For TiTa5Ru6 (P2/m), the mean nearest-neighbour distance depends on pressure. Which value gives 2.637 Å, within 0.002 Å? PBE calculations in VASP decide. For this search, the available settings are 0, 3, 6 and 12 GPa. Values in between cannot be calculated.

The first run, at 0 GPa, gives 2.655 Å.

Our value is too high. Because pressure usually brings the atoms closer together, the search moves toward 6 GPa. That run gives 2.636 Å. It meets the tolerance. In total the search took two runs.